The question addressed is at which strain along [001] under uniaxial stress the transverse strain of Ti2TaNbSi8 (Cm) reaches 0.09 %, within 0.02 %. This is answered by PET-MAD-S 1.6 calculations in UPET. The runs are limited to -1, -0.5, +0.5 and +1 %, and no other settings can be calculated.

A first run was made at -1 %, giving 0.17 %.

With the value so far being too high, the search is moved towards +0.5 %, because a crystal that is stretched in one direction usually shrinks across it. This run gives -0.08 %.

The linear estimate based on the last two runs is about -0.52 %. Since -0.5 % is the nearest available setting, it was chosen, giving 0.09 %.

As the target is reached within the tolerance, the search is stopped. Three runs were made in all.